## The formation energy of crystals of space group I4mm: locating a target value

Exercise: which of 11 crystals of space group I4mm has a formation energy of -0.31 eV/atom, within 0.07 eV/atom? The formation energy is calculated with PBE in VASP 6.6.1, one candidate at a time.

The mean atomic mass is known in advance for each crystal. Here are the values.

| candidate | mean atomic mass (u) |
|---|---|
| Fe2Co3Ni2 | 57.98 |
| BaGaNi2Si | 70.50 |
| Sr4H4BrCl3 | 45.06 |
| VW3Si7Ge | 72.64 |
| Pt3W4 | 188.66 |
| BaSrPtO4 | 69.15 |
| FeNiPt | 103.21 |
| Ge5Te2SeS2 | 76.14 |
| SrLaInO4 | 57.91 |
| CaGaNi2Si | 51.05 |
| SrGaNi2Si | 60.56 |

Among crystals of space group I4mm, a higher mean atomic mass mostly goes with a higher formation energy. This is known from earlier results, and it guides our choice. First we calculate Ge5Te2SeS2. This gives -0.11 eV/atom. The result lies above the target. So we turn to BaSrPtO4, which has a lower mean atomic mass of 69.15 u. Its value is -1.82 eV/atom. The value falls short of the target. Next is VW3Si7Ge, with a higher mean atomic mass, namely 72.64 u. The calculation gives -0.31 eV/atom. For VW3Si7Ge we get -0.31 eV/atom. This is close enough to -0.31 eV/atom. In total we made three runs.